**Protocol: finding a chosen band gap within a set of crystals that contain magnesium**

Out of 15 crystals that contain magnesium we seek one whose band gap is 1.929 eV to within 0.100 eV, computing the band gap for one candidate at a time with HSE06@PBE in GPAW 26.7.0. The structures used here had been relaxed beforehand with a different method, PBE. The mean atomic mass of each candidate is already known and is listed below.

\begin{tabular}{lrr}
\hline
candidate & structure & mean atomic mass (u) \\
\hline
Y2MgTe4 & P-6m2 & 102 \\
MgZnIn4O8 & F-43m & 48 \\
MgZrSeC & P3m1 & 52 \\
MgZnTe2 & Pmc2\_1 & 86 \\
Mg2SiO4 & I4/mmm & 20 \\
MgZn3Te4 & P-43m & 91 \\
MgZnTe2 & P-4m2 & 86 \\
Sr2Li2Mg2O5 & P-3m1 & 29 \\
MgCd2Te3 & I-4m2 & 105 \\
NaMgSb & P4/nmm & 56 \\
MgZn5Te6 & Cm & 93 \\
MgZn5Sn2Te8 & P3m1 & 101 \\
MgSnO2 & P2\_1/m & 44 \\
MgCdSn2O6 & R3 & 47 \\
Mg3ZnO4 & Cm & 25 \\
\hline
\end{tabular}

Among crystals that contain magnesium, a higher mean atomic mass has mostly gone together with a smaller band gap in earlier results. The search uses this as a guide. Starting with MgZn5Sn2Te8, the calculated band gap is 1.083 eV. The value is too low, so the search turns to a lower mean atomic mass: MgZnTe2 (Pmc2_1), at 86 u, gives 2.313 eV. A linear estimate from the last two results places the target near a mean atomic mass of 91 u. The closest remaining candidate is MgZn3Te4, with 91 u, which yields 2.044 eV. Because the last result exceeds the target, MgZn5Te6 is taken next for its higher mean atomic mass of 93 u. Its result is 1.956 eV. This value satisfies the tolerance, and the search among the crystals stops with this one.